Identifying a crystal with a required density among crystals of four elements

We sought, among 13 crystals of four elements, a crystal with a density of 6.83 g/cm³, within 0.20 g/cm³. The density was calculated for one candidate at a time with RPBE in Quantum ESPRESSO 7.5. The table below lists the candidates together with their mean atomic mass, which is known in advance.

| candidate | mean atomic mass (u) |
|---|---|
| ZrTiPb2O6 (P4/mmm) | 64.9 |
| AlInB2N4 (P3m1) | 27.4 |
| SnPbTeSe (P4/mmm) | 133.1 |
| CdPbTeSe (R3m) | 131.5 |
| LaFePtSn2 (I-4m2) | 125.5 |
| TiAl5CoW (P4/mmm) | 53.2 |
| TiVMnFe (P4mm) | 52.4 |
| AlGaInSb3 (P3m1) | 96.1 |
| TiNbAl5Co (P4/mmm) | 41.8 |
| HfTiPb2O6 (P4/mmm) | 73.7 |
| YAl2InN4 (P-42m) | 39.2 |
| MgZnAl4O8 (F-43m) | 23.3 |
| Cd2HgSeS2 (P3m1) | 94.8 |

Among crystals of four elements, a higher mean atomic mass has in earlier results mostly gone with a higher density. The selection of candidates was guided accordingly. For AlInB2N4, taken first, the result is 4.76 g/cm³. As the result falls short of the target, we turned to HfTiPb2O6, whose mean atomic mass is higher (73.7 u). The calculated value is 8.86 g/cm³. Joining the last two points by a straight line suggests a mean atomic mass of roughly 50.8 u. We therefore calculated TiVMnFe (52.4 u), the closest of those left, obtaining 6.88 g/cm³. This is the crystal sought, identified after three runs.